Finding the biaxial strain in the (10-10) plane that gives LiCoO2 (R-3m) a target maximum zone-centre phonon frequency without LO shift

The maximum zone-centre phonon frequency without LO shift of LiCoO2 (R-3m) should come to 601.9 cm⁻¹, within 1.0 cm⁻¹. I search over the biaxial strain in the (10-10) plane, with PBEsol in Quantum ESPRESSO 7.5. I can only run the calculation at -3, -2, -1 and 0 %.

First run, at −3 %: 610.6 cm⁻¹. Since the first run sat at an extreme setting and gave too high a value, only one direction is left to search. The next run used −1 %. It gave 593.6 cm⁻¹.

Drawing a straight line through the last two results, I expect the target at about −2.0 %. At −2 %, the nearest setting, the result is 601.9 cm⁻¹. That meets the target of 601.9 cm⁻¹, and I end the search.